Selecting from crystals of space group R-3m by band gap

Using PBEsol+D3(BJ) in VASP, the band gap is calculated candidate by candidate until one of the 8 crystals of space group R-3m comes within 0.100 eV of 3.221 eV. For the crystal structures, a prior relaxation with PBE was used. Below, each candidate is shown with its mean atomic mass, which is available in advance.

\begin{tabular}{lr}
\hline
candidate & mean atomic mass (u) \\
\hline
Bi & 208.98 \\
Mg6ZnO7 & 23.09 \\
La2PN & 80.70 \\
Mg6ZnS7 & 31.12 \\
Mg6ZnSe7 & 54.57 \\
K2BrCl & 48.39 \\
Ca2TeSe & 71.68 \\
GaIn3Cd2O8 & 54.79 \\
\hline
\end{tabular}

Within crystals of space group R-3m, earlier results point to a smaller band gap for those with a higher mean atomic mass, in most cases. This serves as a guide in the search.

Starting with La2PN, the calculation gives 0.000 eV. That is too low, so a crystal with a lower mean atomic mass comes next: Mg6ZnS7, with 31.12 u. It gives 1.771 eV. With the result too low, Mg6ZnO7 follows, having a lower mean atomic mass of 23.09 u. It gives 3.231 eV. Here the search is complete. This is the crystal that matches 3.221 eV.